### Screening crystals that contain germanium for a wanted minimum direct gap

Out of 10 crystals that contain germanium, we want the one with a minimum direct gap of 1.5 eV within 0.1 eV. The minimum direct gap comes from SCAN calculations in GPAW 26.7.0, done candidate by candidate. For each candidate, the volume per atom is known from earlier calculations and is given in the following table.

| candidate | volume per atom (Å³) |
|---|---|
| Si3Ge (R3m) | 20.66 |
| HfNiGe (half-Heusler) | 16.10 |
| SiGe (Imm2) | 21.29 |
| Si3Ge (P3m1) | 20.65 |
| ZrSi3Ge4 (P3m1) | 23.06 |
| SiGe3 (P3m1) | 21.98 |
| SiGe (P-3m1) | 21.30 |
| GeO2 (P4_2/mnm) | 9.30 |
| CsKGeH6O6 (R3) | 11.06 |
| Si2Ge (I-4m2) | 20.87 |

To pick candidates we lean on earlier results for crystals that contain germanium: those with a larger volume per atom mostly have a smaller minimum direct gap.

We begin with SiGe (Imm2) and obtain 1.3 eV.

Below target, so we go to Si3Ge (P3m1), whose volume per atom is smaller at 20.65 Å³. Result: 1.0 eV.

The value for Si3Ge (P3m1) moved the wrong way, which shows that the volume per atom is not the whole story. We keep going. To bring the value up we choose a smaller volume per atom: HfNiGe has 16.10 Å³ and gives 1.5 eV.

This is within the tolerance, so the search ends with this crystal after three runs.